Screening crystals of two elements for a given Young's modulus

Which of these 14 crystals of two elements comes to a Young's modulus of 282.03 GPa, within 10.00 GPa? Each is calculated in turn with MACE-MPA-0 using MACE 0.3.16.

Previous calculations supply the following values of mean nearest-neighbour distance:

| candidate | mean nearest-neighbour distance (Å) |
|---|---|
| Ge11Sn (P3m1) | 2.487 |
| HfB2 (P6/mmm) | 2.053 |
| Co3Ni (P4/mmm) | 2.484 |
| WO3 (ReO3 type) | 1.931 |
| V7Pt (Im-3m) | 2.603 |
| Cu4Pt (Immm) | 2.562 |
| In3O4 (Fd-3m) | 2.239 |
| Ga2Pt (antifluorite) | 2.602 |
| LuMg (CsCl type) | 3.233 |
| Ta5Co11 (P4mm) | 2.580 |
| Ba3P (P6_3/mcm) | 3.138 |
| ScGa3 (Cu3Au type) | 2.918 |
| CoSi (P2_13) | 2.315 |
| YNi3 (Cu3Au type) | 2.738 |

Earlier results for crystals of two elements show that those with a larger mean nearest-neighbour distance mostly have a lower Young's modulus. This guides the choice among the candidates.

We begin with Ga2Pt. Its Young's modulus comes out as 47.01 GPa.

To raise the result, we choose HfB2, whose mean nearest-neighbour distance of 2.053 Å is smaller. The calculation gives 521.18 GPa.

Based on a straight line through the last two values, the target lies at a mean nearest-neighbour distance of approximately 2.330 Å. The closest candidate not yet calculated is CoSi, at 2.315 Å, and its result is 338.08 GPa.

The last two results, joined by a straight line, reach the target at a mean nearest-neighbour distance of about 2.395 Å. Next comes Co3Ni, the closest left at 2.484 Å, which gives 279.22 GPa.

The search stops here, since this crystal meets the requirement. It took four runs.